Calculations with PBEsol+D3(BJ) in SIESTA are used to find which of 10 films that contain fluorine has an ionisation energy of 9.076 eV, within 0.080 eV. They are made for one candidate at a time. The following table gives, for each candidate, the mean nearest-neighbour distance obtained in earlier calculations.

```
candidate,crystal structure,film,mean nearest-neighbour distance (Å)
RbAgF2(001),–,"11 Å, Ag at the surface",2.4767
RbKF2(001),–,"11 Å, K at the surface",2.6607
LaAgF4(11-20),R-3m,6.2 Å,2.3321
RbLaF4(11-20),R-3m,4.2 Å,2.3541
LaOF(0001),R-3m,6.7 Å,2.4139
KSbF6(001),Fm-3m,4.5 Å,2.0087
ZnHgF4(100),Cmmm,10.5 Å,2.0755
RbF(001),rock salt,11.2 Å,2.7318
SrF2(111),fluorite,6.7 Å,2.4572
LuOF(0001),R-3m,18.6 Å,2.2485
```

Within films that contain fluorine, earlier results show a larger mean nearest-neighbour distance mostly paired with a lower ionisation energy, and this is what guides the choice here.

1. The first candidate is ZnHgF4(100), whose ionisation energy comes out as 7.433 eV.
2. The value falls short, so we pick KSbF6(001), whose mean nearest-neighbour distance is smaller at 2.0087 Å. It yields 9.120 eV.

This crystal satisfies the search, which ends here after two runs.